## Finding a target maximum gap near the Fermi level within carbon-doped crystals

Among 8 carbon-doped crystals, I search for a maximum gap near the Fermi level of 0.937 eV within 0.050 eV, using HSE06 in the unnamed plane-wave code for one candidate after another. For each candidate, the change in volume per atom is available from earlier calculations:

```
candidate  crystal structure                     defect  change in volume (%)
SiO2                P4_2/mnm  C-doped, cell of 48 atoms                 1.444
Bi2SeO2               I4/mmm  C-doped, cell of 25 atoms                 6.498
CuSbS2                  Pnma  C-doped, cell of 32 atoms                −1.673
PbTiO3                  P4mm  C-doped, cell of 30 atoms                 0.767
GaCuSe2                I-42d  C-doped, cell of 40 atoms                −3.056
SrTiO3                I4/mcm  C-doped, cell of 40 atoms                 1.981
ZnS                   P6_3mc  C-doped, cell of 48 atoms                −1.224
CaPdBN                P4/nmm  C-doped, cell of 32 atoms                 0.368
```

In earlier results for carbon-doped crystals, the maximum gap near the Fermi level mostly rises with the change in volume per atom, so a larger change in volume per atom points to a larger maximum gap near the Fermi level. I picked candidates on that basis.

For C-doped ZnS, the first candidate, I get 1.788 eV. Too high, so next comes C-doped GaCuSe2 with a smaller change in volume per atom of −3.056 %, giving 0.958 eV. This is the crystal I was looking for.